This search determines the pressure that brings the density of Ca3NCl3 (Pm-3m) to 2.726 g/cm³, within 0.004 g/cm³. Calculations use PBEsol and are performed in VASP 6.6.1. Runs are available only at the following settings: 0, 0.5, 1 and 2 GPa.

At 0 GPa, the calculated value is 2.640 g/cm³. As pressure raises the density, a value that is too low indicates on which side to continue. The next run uses 1 GPa and yields 2.686 g/cm³. A straight line through the last two runs reaches the target at about 1.87 GPa. The nearest available setting is 2 GPa, which gives 2.729 g/cm³. This meets the target: at 2 GPa the value is 2.729 g/cm³. The search used three runs.